## Selecting one of the films that contain silver by its maximum atomic spin moment

Which of 15 films that contain silver has a maximum atomic spin moment of 0.51 μB, within 0.10 μB? The maximum atomic spin moment is calculated for one candidate at a time, with PBE in Quantum ESPRESSO 7.5.

For each candidate, the density of states near the Fermi level was calculated earlier. These values appear below.

| candidate | crystal structure | film | DOS within 0.2 eV of the Fermi level (states/eV per atom) |
|---|---|---|---|
| Ti4Ag(10-10) | – | 13 Å, Ag at the surface | 1.03 |
| Fe2Ag3(001) | – | 10 Å, Fe at the surface | 1.18 |
| CoCuAg(010) | P2_1/m | 6.7 Å | 0.83 |
| CoCu2Ag(110) | P4/mmm | 3.8 Å | 0.64 |
| Ti3Ag(111) | Cu3Au type | 7.1 Å | 1.68 |
| VAg3(111) | Cu3Au type | 7.2 Å | 0.98 |
| NiAg2Pd(110) | Pmmm | 4.6 Å | 1.08 |
| CoAg(11-20) | WC type | 5.4 Å | 1.32 |
| FeAgAu2(101) | – | 10 Å, Fe at the surface | 0.82 |
| MnGaNiAg(110) | P4mm | 8.1 Å | 0.67 |
| Fe2Ag(111) | – | 7 Å, Fe at the surface | 1.65 |
| NiAg(11-20) | WC type | 5.5 Å | 1.24 |
| Al2CoAg(110) | P4/mmm | 6.1 Å | 0.64 |
| Ni2Ag3(001) | – | 10 Å, Ni at the surface | 1.67 |
| Li3Mn2Ag5(110) | – | 11 Å, Mn at the surface | 0.50 |

Among films that contain silver, a higher density of states near the Fermi level mostly goes with a smaller maximum atomic spin moment, according to earlier results. The search made use of this.

CoCu2Ag(110) is calculated first. Its maximum atomic spin moment comes out as 1.86 μB.

The result is above the target. So the next candidate has a higher density of states near the Fermi level: NiAg2Pd(110), at 1.08 states/eV per atom. It gives 0.72 μB.

The last two results define a straight line. It reaches the target near a density of states near the Fermi level of 1.16 states/eV per atom. Fe2Ag3(001), with 1.18 states/eV per atom, is closest. It yields 3.12 μB.

Contrary to the rule of thumb, Fe2Ag3(001) gives a result further from the target. The density of states near the Fermi level does not account for everything. The search continues. Since the value is too high, we choose Ti3Ag(111), with a higher density of states near the Fermi level of 1.68 states/eV per atom. The calculation gives 0.30 μB.

By a linear estimate, the target lies at a density of states near the Fermi level of about 1.64 states/eV per atom. The nearest candidate left is Fe2Ag(111) (1.65 states/eV per atom). It gives 3.17 μB.

This lies above the target. A higher density of states near the Fermi level is needed. Ni2Ag3(001) has 1.67 states/eV per atom and gives 0.53 μB.

The search ends with Ni2Ag3(001). Its value of 0.53 μB meets the target.